The task: find among 12 crystals of space group P4/mmm that contain fluorine one whose density of states near the Fermi level is 0.14 states/eV per atom, within 0.02 states/eV per atom. I worked through the candidates one at a time with r2SCAN in GPAW.

Each candidate's mean atomic mass was available before the search:

```
candidate  mean atomic mass (u)
RbWP2F                       70
KWN2F                        54
CuGePF                       47
GaH2F                        23
RbWAs2F                      88
RbWN2F                       63
SbO2F                        43
CuPbPF                       80
CuSnPF                       58
VO2F                         25
InH2F                        34
MgPbF6                       43
```

Earlier results offer a useful hint for crystals of space group P4/mmm that contain fluorine. Those with a higher mean atomic mass mostly also have a higher density of states near the Fermi level, so I chose with that in mind. The first candidate is CuPbPF, and its density of states near the Fermi level comes out as 0.19 states/eV per atom. Since the value is too high, I chose RbWN2F, with a mean atomic mass of 63 u, which is lower. The result is 0.31 states/eV per atom. With RbWN2F, the value went the wrong way despite the rule of thumb. Clearly the mean atomic mass is not the whole story, and the search continues. Since the value is too high, I chose SbO2F, with a mean atomic mass of 43 u, which is lower. The result is 0.07 states/eV per atom. A linear estimate points to a mean atomic mass of roughly 49 u. Among the remaining crystals, CuGePF is closest at 47 u, and its result is 0.15 states/eV per atom. So CuGePF it is, with 0.15 states/eV per atom. That took four runs.